WMoS4 (single layer) and the biaxial strain in its plane needed for a target electron affinity

To find where the electron affinity of WMoS4 (single layer) comes to 4.373 eV, within 0.020 eV, we vary the biaxial strain in its plane and calculate each setting with PBEsol in Quantum ESPRESSO. The structures come from an earlier relaxation with r2SCAN. Only the settings -1, -0.5, 0, +0.5 and +1 % are available for calculation.

The search opens at 0 % with a result of 4.205 eV. We are below the target but cannot yet tell which way to move, so the next run uses +0.5 % and returns 4.286 eV. A straight line through the last two runs reaches the target at about +1.04 %. The nearest available setting is +1 %, and it gives 4.366 eV. This one is within the tolerance, and the search finishes.